Here we search for a formation energy of -0.66 eV/atom, within 0.08 eV/atom, among 11 crystals of four elements. Candidates are calculated one at a time with LDA in SIESTA 5.4.2. For each candidate, the mean nearest-neighbour distance is known from earlier calculations, as shown in the table.

```
candidate            mean nearest-neighbour distance (Å)
YAl2GaN4 (C2/m)                                    2.044
Mg3Zn2Hg3Se8 (Cmm2)                                2.503
Sr2TiPbO6 (P4/mmm)                                 2.124
Nb4SiCN2 (C2/m)                                    2.182
Ba2GePbO6 (P4/mmm)                                 2.144
Cs2Pb2Br3Cl3 (Cm)                                  2.981
Ga2In4Sb3P3 (Cm)                                   2.517
InGeBiTe4 (I-4m2)                                  2.965
ZnHgTeSe (R3m)                                     2.582
Na2LiRh3O6 (C2/m)                                  2.091
LiGaNCl (R3m)                                      2.133
```

Earlier results for crystals of four elements show that those with a larger mean nearest-neighbour distance mostly have a higher formation energy. We use this to guide the choice.

The first candidate is Ba2GePbO6, and its formation energy comes out as -2.25 eV/atom. We need a higher result, which points to a larger mean nearest-neighbour distance. ZnHgTeSe, with 2.582 Å, gives -0.23 eV/atom. The last two results, joined by a straight line, point to a mean nearest-neighbour distance of about 2.489 Å. Among those left, Mg3Zn2Hg3Se8 is closest at 2.503 Å. It gives -0.69 eV/atom. That is close enough to the target of -0.66 eV/atom, so the search ends with this crystal after three runs.